Among 11 crystals that contain tantalum, we looked for a crystal whose maximum zone-centre phonon frequency without LO shift came to 613.53 cm⁻¹, to within 20.00 cm⁻¹, running PBEsol in the unnamed plane-wave code for one candidate at a time. Earlier calculations had already given us the mean nearest-neighbour distance of all the candidates. They are listed here.

| candidate | mean nearest-neighbour distance (Å) |
|---|---|
| TaNbAl2 (Heusler) | 2.77 |
| TaNb3N4 (P-6m2) | 2.19 |
| TaAlCN (P3m1) | 1.99 |
| TaNb3S8 (Cmmm) | 2.41 |
| TaNbAl2 (I4/mmm) | 2.81 |
| TaNbMo2 (P2/m) | 2.74 |
| TaNbGe2 (P-6m2) | 2.53 |
| Ta2Al3Pt (R-3m) | 2.64 |
| TaNb2WC4 (P4/mmm) | 2.21 |
| Ti2TaNbW4 (P2/m) | 2.73 |
| HfTaWC3 (Imm2) | 2.21 |

Earlier results for crystals that contain tantalum showed that those with a larger mean nearest-neighbour distance mostly had a lower maximum zone-centre phonon frequency without LO shift. We used that to guide the choice.

Our first calculation was for TaNbAl2 (I4/mmm) and gave a maximum zone-centre phonon frequency without LO shift of 316.83 cm⁻¹.

The value was too low. Next came TaNb3S8, a crystal with a smaller mean nearest-neighbour distance (2.41 Å), and it gave 441.27 cm⁻¹.

It was too low, so we went for a crystal with a smaller mean nearest-neighbour distance. That was TaNb2WC4, at 2.21 Å, and it came out at 620.50 cm⁻¹.

That result met the target, and we were done after three runs.